**Finding the share of Ge replaced by Si that gives PdWGe (P-62m) a target mean nearest-neighbour distance**

We look for the share of Ge replaced by Si at which PdWGe (P-62m) has a mean nearest-neighbour distance of 2.4737 Å, within 0.0030 Å, using PBEsol calculations in VASP 6.6.1. Calculations are available only at the following settings: 0, 33.3, 66.7 and 100 %.

We start at 66.7 % and obtain 2.4454 Å. This is too low, and one run does not show which way to go. A second run at 0 % gives 2.4726 Å. The run at 0 % gives 2.4726 Å, which meets the target. That ends the search after two runs.